**Setting pressure so that NbWMo (P3m1) has the wanted volume per atom**

This search concerns NbWMo (P3m1): which pressure gives a volume per atom of 16.174 Å³, within 0.020 Å³? Each run is an r2SCAN calculation in GPAW 26.7.0. The settings available for the runs are 0, 2, 4 and 6 GPa, and no others.

The first run, at 0 GPa, gives 16.429 Å³.

The current value is too high. From physics, pressure lowers the volume per atom. That points us to 4 GPa, and the run gives 16.180 Å³. This meets the target of 16.174 Å³ within the tolerance. The search is complete.